### Matching a required formation energy across crystals of space group I4/mmm

Which of the 11 crystals of space group I4/mmm has a formation energy of −2.05 eV/atom, within 0.08 eV/atom? To answer this, candidates were calculated one after another with MACE-MPA-0 in MACE. The table below gives the mean nearest-neighbour distance of every candidate as known from previous calculations.

```
candidate  mean nearest-neighbour distance (Å)
SrNi2As2                                  2.55
VSi2                                      2.55
Sr3Ru2O7                                  2.14
Bi2SeO2                                   2.53
Li3ICl2                                   2.54
HfTi3O8                                   2.11
LaRu2P2                                   2.53
Mg2ZnO3                                   2.13
TiNbSi4                                   2.58
YAgPt2O4                                  2.05
Al2Fe                                     2.47
```

Among crystals of space group I4/mmm, earlier results show that a larger mean nearest-neighbour distance generally goes with a higher formation energy. This trend guided the choice of candidates. Mg2ZnO3 was calculated first, with a formation energy of −2.37 eV/atom. To raise the value, a candidate with a larger mean nearest-neighbour distance was selected. Sr3Ru2O7, with 2.14 Å, gave −2.09 eV/atom. This crystal thus satisfies the target of −2.05 eV/atom and concludes the search.